## Screening crystals that contain gallium by effective electron mass

Among 11 crystals that contain gallium, the search looks for an effective electron mass of 0.182 mₑ, within 0.010 mₑ. Each candidate receives its own calculation with LDA in VASP 6.6.1. For each candidate, the minimum direct gap is already known from earlier calculations:

```
candidate    structure  minimum direct gap (eV)
Ga2InN3          P-3m1                    0.529
Y3AlGaIn3N8         Cm                    1.210
YGa5N6            P3m1                    1.801
Y2Al3GaN6         P3m1                    1.134
Ga5SbAs2P2       I-4m2                    0.480
AlGa4As5            Cm                    0.728
AlGaO3            C2/m                    3.421
Sc5GaN6          P-62m                    0.630
Al2GaN3         I4/mmm                    3.585
Ga7InP8           P3m1                    0.837
Lu2AlGaO6        P-6m2                    3.212
```

The search relies on a trend from earlier results for crystals that contain gallium: where the minimum direct gap is larger, the effective electron mass is mostly larger as well.

The first candidate is Y2Al3GaN6. Its effective electron mass is 0.407 mₑ.

Since the value lies above the target, the search picks Ga5SbAs2P2, whose minimum direct gap of 0.480 eV is smaller. It gives 0.055 mₑ.

The last two results, joined by a straight line, point to a minimum direct gap of about 0.716 eV. AlGa4As5 (0.728 eV) lies nearest and gives 0.044 mₑ.

AlGa4As5 moves the result away from the target, which shows that the minimum direct gap alone does not decide the outcome. Since the value lies below the target, the search picks Ga7InP8, whose minimum direct gap of 0.837 eV is larger. It gives 0.181 mₑ.

The search ends here, after four runs, with this crystal as the answer.